This entry searches 13 crystals of space group Pnnm that contain sulfur for a band gap of 1.8 eV, within 0.1 eV. Each candidate is calculated in turn with PBEsol in VASP. Earlier calculations provide these values of the volume per atom:

```
candidate,volume per atom (Å³)
CrS2,13.7
LiCuS2,15.8
CoS2,13.6
Bi2SO2,17.4
Ba2SO,26.3
FeS2,13.0
RhS2,15.8
AlS,22.6
LiAuS2,18.7
MnS2,13.4
PtS2,17.5
VS2,15.5
RuS2,15.0
```

For crystals of space group Pnnm that contain sulfur, the volume per atom and the band gap mostly rise together. Earlier results show this. The choice of the next candidate follows it.

The first run is for CrS2. Its band gap is 0.0 eV.

Below the target. The search turns to AlS, whose volume per atom is 22.6 Å³, a larger value. Its result is 1.8 eV.

This crystal is the one sought. The search ends.